## Searching crystals of three elements for a target transverse speed of sound

The target is a transverse speed of sound of 3.35 km/s, with a tolerance of 0.10 km/s. There are 12 crystals of three elements to choose from. Each transverse speed of sound comes from a PBEsol calculation in the unnamed plane-wave code. Each candidate has a known mean atomic mass. These values are listed here.

| candidate | mean atomic mass (u) |
|---|---|
| CaHfN2 (I4_1/amd) | 61.65 |
| HfMo3N4 (P-6m2) | 65.30 |
| NbMoSi4 (C2/m) | 50.20 |
| Ca2Ir2O5 (Pbam) | 60.51 |
| In4Se3S (Pm) | 91.03 |
| Ca2Cr2O5 (P4/mmm) | 29.35 |
| NaZnP (P4/nmm) | 39.78 |
| HfVN2 (P-6m2) | 64.36 |
| Zr2NbSi2 (P4/mbm) | 66.30 |
| MgSn2Bi2 (R-3m) | 135.94 |
| Ti2Pb2O5 (P4/mmm) | 65.57 |
| Si5SnN8 (Pm) | 26.51 |

Earlier results for crystals of three elements show a trend. Those with a higher mean atomic mass mostly have a lower transverse speed of sound. This trend guides the choice of candidates. The search starts with Ti2Pb2O5. The result is 2.66 km/s. This is too low. So a crystal with a lower mean atomic mass is next: NbMoSi4, with 50.20 u. It gives 5.09 km/s. The last two results, joined by a straight line, suggest a mean atomic mass of about 61.21 u. CaHfN2 is nearest among those left, at 61.65 u. It gives 3.31 km/s. The search is complete after three runs. This crystal meets the target.